This section determines the biaxial strain in the (0001) plane at which Ga3SbP2 (P3m1) has a mean nearest-neighbour distance of 2.3929 Å, within 0.0009 Å, using PBEsol in SIESTA 5.4.2. Calculations can only be run at -3, -2, -1 and 0 %.

The first run, at 0 %, gives 2.4109 Å. So far the value is too high. Since stretching a crystal usually moves its atoms apart, the next setting lies on the side that corrects this, and -2 % gives 2.3992 Å. From a linear estimate through the last two runs, the target lies at about -3.1 %. The closest setting, -3 %, gives 2.3934 Å. This lies within the tolerance, and the search ends here.